# Looking through crystals of space group Cmcm for the right minimum direct gap

We have 10 crystals of space group Cmcm and want one whose minimum direct gap is 1.454 eV, give or take 0.100 eV. The minimum direct gap is calculated with CP2K at the PBE level, one crystal at a time.

From earlier calculations we already know the mean nearest-neighbour distance of each candidate:

| candidate | mean nearest-neighbour distance (Å) |
|---|---|
| MgGe2O5 | 1.895 |
| CsCu2I3 | 2.886 |
| MgHf2O5 | 2.014 |
| CsCu2Cl3 | 2.557 |
| Y3TaO7 | 2.096 |
| LiZrCuS3 | 2.418 |
| CsCu2Br3 | 2.692 |
| KZrCuS3 | 2.507 |
| Y3NbO7 | 2.102 |
| InI | 3.271 |

For crystals of space group Cmcm, earlier results suggest that the minimum direct gap is mostly smaller where the mean nearest-neighbour distance is larger. This is our guide in choosing the next candidate.

The first candidate is CsCu2I3. Its minimum direct gap comes out as 1.805 eV. That is too high, so we pick a crystal with a larger mean nearest-neighbour distance: InI, whose mean nearest-neighbour distance is 3.271 Å. It gives 1.403 eV. This is within the tolerance, so this crystal is the one we were looking for.